At which strain along [111] under uniaxial stress does the minimum optical phonon frequency of KH (rock salt) come to 470.58 cm⁻¹, within 0.30 cm⁻¹? This is determined with PBEsol in VASP. Runs exist for -2, -1, +1 and +2 % and for no other setting.

The calculation at +1 % comes first and gives 462.93 cm⁻¹.

Too low, but with one run the direction is unknown. A second run at -2 % gives 471.24 cm⁻¹.

Since the target falls between the results at -2 % and +1 %, we run at -1 %, which lies between them, and obtain 470.60 cm⁻¹.

This meets the target within tolerance, which ends the search.